### Finding the right biaxial strain in the (0001) plane for the band gap of W4SeS7 (P3m1)

For W4SeS7 (P3m1), we want a band gap of 0.530 eV (within 0.020 eV) and ask which biaxial strain in the (0001) plane gives it. Calculations with PBE+D3(BJ) in the unnamed plane-wave code were used to find out. Our choice was restricted to the settings we could actually run, which were 0, +0.8, +1.6 and +2.4 %.

The first run, at 0 %, gives 0.743 eV. The value from the first run, at the extreme setting, was too high. With only one direction left to go, we moved on to +0.8 %. This run gave 0.709 eV. The last step went the right way but not far enough, so we went on to +1.6 %. It gives 0.542 eV. We stopped here, since this result is within the tolerance. In total the search took three runs.